## Finding the strain along [110] under uniaxial stress that gives BiClO (P4/nmm) a chosen density

For BiClO (P4/nmm), the density should reach 7.659 g/cm³, within 0.005 g/cm³. The task is to find the strain along [110] under uniaxial stress at which this happens. Each run is a PBE+D3(BJ) calculation in VASP. Results can be computed for 0, +1.5, +3 and +4.5 %, but not for any other setting.

I started at 0 %. This gives 7.730 g/cm³. So far the result is too high. Since stretching a crystal usually lowers its density, the next setting should be +3 %. The run with +3 % gives 7.662 g/cm³. This value is close enough to 7.659 g/cm³. No further runs are needed.